Sought is the one among 10 crystals of space group I-42m that contain oxygen whose band gap equals 1.564 eV within 0.100 eV. Each candidate is calculated in turn with PBEsol using Quantum ESPRESSO 7.5. Geometries come from an earlier relaxation with PBE. Below, each candidate appears with its known mean atomic mass.

| candidate | mean atomic mass (u) |
|---|---|
| ZrHf2SnO8 | 57.91 |
| BaRu2PbO6 | 64.27 |
| Hf3SnO8 | 65.18 |
| Ba3Sr3Pb2SO | 113.73 |
| Ta3GeO8 | 61.96 |
| Zr3GeO8 | 39.52 |
| NaLaZr2O6 | 44.03 |
| BaHf2PbO6 | 79.75 |
| SrRu2PbO6 | 59.30 |
| KLaZr2O6 | 45.64 |

Guiding the choice is a trend seen in earlier results for crystals of space group I-42m that contain oxygen: a higher mean atomic mass mostly goes with a smaller band gap.

A first calculation, for Zr3GeO8, yields a band gap of 3.982 eV. This is too high, so a crystal with a higher mean atomic mass comes next: Hf3SnO8, whose mean atomic mass is 65.18 u. It gives 3.519 eV. Too high. Moving to a higher mean atomic mass, the next choice is BaHf2PbO6 (79.75 u), which yields 3.267 eV. Since the result is too high, the next candidate has a higher mean atomic mass. Ba3Sr3Pb2SO, with 113.73 u, gives 0.000 eV. After four runs, the search ends without a match. The results and the guiding rule place the mean atomic mass of the wanted crystal between 79.75 u and 113.73 u, but no candidate not yet tried lies in that interval. Closest result: Ba3Sr3Pb2SO, with 0.000 eV.